## Selecting from sheets that contain tellurium by ionisation energy

Of 9 sheets that contain tellurium, one was sought with an ionisation energy of 5.52 eV, within 0.03 eV. The ionisation energy was calculated candidate by candidate, using rSCAN in GPAW. Before these runs, the structures had been relaxed using PBE.

Earlier calculations had given the band gap for every candidate. These values are listed below.

| candidate | band gap (eV) |
|---|---|
| Bi3SbTe6 | 1.062 |
| Ga6Te2Se3S | 1.997 |
| Sb2Te3 | 0.858 |
| Bi2Te3 | 1.195 |
| Ga3TeSeS | 2.060 |
| HfTeSe | 0.171 |
| Ga3TeSe2 | 1.963 |
| Ga6Te2SeS3 | 2.075 |
| CrMoGe2Te6 | 0.513 |

Guide for the choice: in earlier results for sheets that contain tellurium, those with a larger band gap mostly also had a higher ionisation energy.

The search began with HfTeSe. Result: 4.98 eV. Since the value was too low, the next candidate needed a larger band gap. Bi2Te3, at 1.195 eV, was run and gave 5.72 eV. From a straight line through the last two points, the target lay at a band gap of about 0.918 eV. Sb2Te3, at 0.858 eV, was the closest match left, and it gave 5.23 eV. A linear estimate gave a band gap of about 1.057 eV for the target. Among the remaining crystals, Bi3SbTe6 (1.062 eV) came nearest. It gave 5.53 eV. Its result lay within the tolerance, so this was the crystal looked for. The search ended after four runs.